Our aim was to tune the biaxial strain in the (001) plane until the band gap of SrTe (rock salt) came within 0.005 eV of 1.596 eV. All runs were done in Quantum ESPRESSO with WC. The runs were limited to -0.8, 0, +0.8 and +1.6 %, so no other settings were available to us.

The first run, at 0 %, gives 1.570 eV. This is lower than we want, and we need a second point to see which way to go. At +1.6 % we get 1.626 eV.

Following a straight line through the two latest points, the target should be at roughly +0.74 %. At +0.8 %, the closest setting available, we get 1.598 eV. This is close enough to 1.596 eV, and we are done after three runs.